Search for MnCoB2 (Pmn2_1): at what strain along [001] under uniaxial stress is the uniaxial stress equal to -3.37 GPa, within 0.40 GPa? Each run is a CHGNet 0.3.0 calculation in the chgnet package. Runs are available only at -2.4, -1.2, +1.2 and +2.4 %.

First run: +2.4 %, giving 3.73 GPa. So far the value is too high. The search moves to -1.2 % because more stretching needs more tensile stress. Result: -1.39 GPa. A straight line through the last two runs reaches the target at about -2.6 %. The nearest setting available is -2.4 %. It gives -3.37 GPa. This is within the tolerance. The search ends.